Search over pressure for a target mean nearest-neighbour distance of NaLaZr2O6 (P4/mmm)

It is to be determined at which pressure the mean nearest-neighbour distance of NaLaZr2O6 (P4/mmm) is 2.241 Å, with a tolerance of 0.001 Å. SevenNet-0 calculations in SevenNet are used for this. For this question, results can be obtained at 0, 2, 4 and 6 GPa only.

A first run was made at 4 GPa, giving 2.223 Å. It is known that pressure usually brings the atoms closer together. As the current value is too low, 2 GPa is chosen for the next run, and a value of 2.232 Å is obtained.

A linear estimate from the last two runs places the target near 0.0 GPa. The closest available setting is 0 GPa, where 2.241 Å was obtained. With 2.241 Å at 0 GPa, the target is reached within the tolerance after three runs.